Let's search 12 crystals that contain fluorine for one whose volume per atom comes to 15.33 Å³, within 0.60 Å³, calculating one candidate at a time with SevenNet-0 in SevenNet.

What we have to start with is the mean atomic mass of each one:

| candidate | structure | mean atomic mass (u) |
|---|---|---|
| CaAlF5 | C2/c | 23.15 |
| NbSe2F | Amm2 | 67.46 |
| LiTl2FeF6 | P-3m1 | 58.55 |
| Ca2PbF6 | P-3m1 | 44.59 |
| Rb3CeF6 | Fm-3m | 51.05 |
| Na2AgF4 | Cmmm | 32.83 |
| Ba3In2O5F2 | I4/mmm | 63.30 |
| Na2YS2F | Cmmm | 36.33 |
| CsRb3Br2F2 | I4/mmm | 73.39 |
| LiFeF4 | I4_1/amd | 23.13 |
| KLiF2 | P4/mmm | 21.01 |
| KVAg2F6 | Fm-3m | 41.98 |

Going by earlier results for crystals that contain fluorine, those whose mean atomic mass is higher mostly have a volume per atom that is larger. That steers the next pick. First up is NbSe2F, at 27.79 Å³. The value is too high. A crystal with a lower mean atomic mass is taken next, Na2YS2F (36.33 u), and gives 21.90 Å³. That is too high, so a crystal with a lower mean atomic mass comes next: KLiF2, with a mean atomic mass of 21.01 u. It gives 15.48 Å³. So the search is over, since this crystal is the one being looked for.